This search finds the pressure that brings the density of Al3AgSn (Cm) to 5.80 g/cm³, with a tolerance of 0.03 g/cm³. All runs were done with PBEsol in SIESTA. Keep in mind that the calculations are available at 0, 2.5, 5 and 10 GPa and at no other settings.

At 0 GPa, the result is 5.47 g/cm³. The current value is too low, and pressure raises the density. This points to 2.5 GPa as the next setting. The run gives 5.65 g/cm³. A straight line through the last two runs reaches the target at about 4.6 GPa. The nearest available setting is 5 GPa, which gives 5.81 g/cm³. This is acceptably close to the target of 5.80 g/cm³, so the search is complete.